## Finding the biaxial strain in the (0001) plane that gives TiMoS4 (P-6m2) a target mean nearest-neighbour distance

At which biaxial strain in the (0001) plane does the mean nearest-neighbour distance of TiMoS4 (P-6m2) come to 2.4280 Å, within 0.0010 Å? Calculations with rev-vdW-DF2 in VASP answer the question. The data set contains runs at -1, 0, +1 and +2 % only.

The first run, at 0 %, gives 2.4194 Å. The value so far is too low. Since stretching a crystal usually moves its atoms apart, the search moves to +2 %, which gives 2.4371 Å.

A linear estimate from the last two runs puts the target near +1.0 %. We run at +1 %, the closest setting available, and obtain 2.4281 Å. This value falls within the tolerance of the target, so the search ends here after three runs.